# Search of films that contain arsenic for a specified value of ionisation energy

Among 9 films that contain arsenic, which one has an ionisation energy of 5.55 eV, to within 0.03 eV? Candidates are calculated one after the other with PBE in GPAW.

Earlier calculations provide the mean nearest-neighbour distance for every candidate, as summarised in the following table.

| candidate | crystal structure | film | mean nearest-neighbour distance (Å) |
|---|---|---|---|
| BAs(110) | zinc blende | 11.9 Å | 2.06 |
| AlAs(11-20) | wurtzite | 6.1 Å | 2.45 |
| GaInBiAs(11-20) | R3m | 4.5 Å | 2.58 |
| In3AsP2(11-20) | P3m1 | 6.4 Å | 2.58 |
| Ga2BAs3(11-20) | P3m1 | 3.9 Å | 2.22 |
| AlIn2AsP2(11-20) | P3m1 | 4.2 Å | 2.44 |
| Al2SbAs(11-20) | R3m | 6.3 Å | 2.52 |
| Nb2AsP(010) | Pc | 14.5 Å | 2.53 |
| Ga5Sb2As3(010) | Cm | 4.2 Å | 2.49 |

Previous calculations on films that contain arsenic show a tendency for the ionisation energy to be lower when the mean nearest-neighbour distance is larger. This tendency informs the choice of the next candidate. For AlAs(11-20), the first crystal considered, the calculation gives 5.44 eV. This is too low, so a crystal with a smaller mean nearest-neighbour distance is chosen next: AlIn2AsP2(11-20), with a mean nearest-neighbour distance of 2.44 Å. It gives 5.53 eV. The value agrees with the target of 5.55 eV within the tolerance, so this crystal is the one being looked for.